Goal: a mean nearest-neighbour distance of 2.006 Å, within 0.040 Å, among 15 crystals of space group I-4m2. Method: PBE in GPAW 26.7.0, applied to one candidate after another. The mean atomic mass is available for all candidates:

| candidate | mean atomic mass (u) |
|---|---|
| AlGa2N3 | 35 |
| GaIn | 92 |
| GeBi2Te2Se2 | 129 |
| LaFePtSn2 | 125 |
| HfVCoSi2 | 69 |
| YTaO4 | 56 |
| W4BTe | 146 |
| NbWMo2Si8 | 58 |
| LaFePtGe2 | 107 |
| TaInSi2O8 | 40 |
| AlIn2As2N | 70 |
| Zn2CdSe2S | 72 |
| GaGeBiSe4 | 95 |
| LaFePtSi2 | 89 |
| CeFeRuP2 | 72 |

Among crystals of space group I-4m2, a higher mean atomic mass mostly goes with a larger mean nearest-neighbour distance. Earlier results show this. It guides which candidate to try next. We start with AlIn2As2N. The result is 2.368 Å. We are above the target. We pick a crystal with a lower mean atomic mass. That is AlGa2N3, with 35 u, and it gives 1.951 Å. The linear estimate from the last two results is a mean atomic mass of about 40 u. Among the remaining candidates, TaInSi2O8 is nearest, with 40 u. The result is 1.729 Å. This goes against the rule of thumb: TaInSi2O8 lies further from the target. The mean atomic mass alone does not decide the outcome. We go on. We are below the target. We pick a crystal with a higher mean atomic mass. That is HfVCoSi2, with 69 u, and it gives 2.452 Å. Linear estimate from the last two results: mean atomic mass about 51 u. Closest remaining candidate YTaO4 (56 u) gives 2.028 Å. The target was 2.006 Å. This crystal meets it, so the search stops here.